Which of 13 films that contain iodine has an electron affinity of 2.2 eV, within 0.1 eV? The electron affinity is calculated with PBEsol in VASP 6.6.1, one candidate at a time.

The following values of band gap come from earlier calculations on the candidates.

```
candidate,crystal structure,film,band gap (eV)
Ba3ICl5(10-10),–,"14 Å, I at the surface",3.504
BiSI(010),Pnma,6.2 Å,1.369
BaSrI2F2(010),P2_1/m,6.8 Å,4.043
PbI2(001),rutile,11.8 Å,1.845
Ag3IBr2(110),I4/mmm,8.7 Å,0.853
Zn2AsI(11-20),P3m1,4.2 Å,2.655
Cs2SnI4Br2(110),Imm2,19.8 Å,0.433
Cs2NaScI6(110),Fm-3m,16.8 Å,2.149
Rb3I2Br(110),P4/mmm,12.1 Å,3.348
Li2HIO(001),Pnma,9.7 Å,3.837
AgAsPI(110),Pmm2,5.5 Å,0.338
KNaI2(11-20),R-3m,4.7 Å,3.684
Li3ICl2(110),I4/mmm,8.2 Å,4.899
```

In earlier results for films that contain iodine, those whose band gap is larger mostly have a smaller electron affinity. The selection follows this rule, restricted to films that contain iodine.

The search begins with Ag3IBr2(110), whose electron affinity comes out at 4.4 eV.

Too high: the search moves to a larger band gap, choosing Ba3ICl5(10-10) (3.504 eV). The result is 2.9 eV.

The last two results, joined by a straight line, point to a band gap of about 4.741 eV. Of the remaining crystals, Li3ICl2(110) (4.899 eV) is nearest, with 1.5 eV.

A linear estimate through the last two points gives a band gap of about 4.201 eV, so BaSrI2F2(010), at 4.043 eV, is next. It yields 1.6 eV.

Below target, so a smaller band gap is needed. KNaI2(11-20), at 3.684 eV, gives 2.0 eV.

Search ended without a match. The results so far and the search rule place the wanted crystal at a band gap between 3.504 eV and 3.684 eV, but none of the untried candidates falls in that range. The closest result was that of KNaI2(11-20), at 2.0 eV.